The question is which strain along [010] under uniaxial stress brings the density of Hf6CN5 (C2/m) to 13.592 g/cm³ within 0.007 g/cm³. I calculate this with MACE-MPA-0 in MACE. Runs were possible only at -2.4, -1.6, -0.8 and 0 %, so the answer is limited to these settings.

The first run, at −2.4 %, gives 13.734 g/cm³. The last result was too high. Since stretching a crystal usually lowers its density, the target lies toward −1.6 %, and that run gave 13.688 g/cm³. Drawing a straight line through the last two results, I expect the target at about +0.07 %. At 0 %, the nearest setting, I get 13.594 g/cm³. This result is within the tolerance, which ends the search after three runs.